Goal: a minimum optical phonon frequency of 250 cm⁻¹ for Li2Se (antifluorite), within 1 cm⁻¹, by adjusting the biaxial strain in the (110) plane. All runs use PBE in VASP. Calculations can be run at 0, +0.5, +1 and +1.5 %, but not at values in between or beyond these.

I start at 0 %, which gives 272 cm⁻¹.

Because the first run, at the end of the range, gave a value that was too high, I could only move in one direction. I chose +1 % and obtained 258 cm⁻¹.

A straight line through the last two runs reaches the target at about +1.57 %. The nearest available setting is +1.5 %, which gives 250 cm⁻¹.

That is within the tolerance, so the search stops here.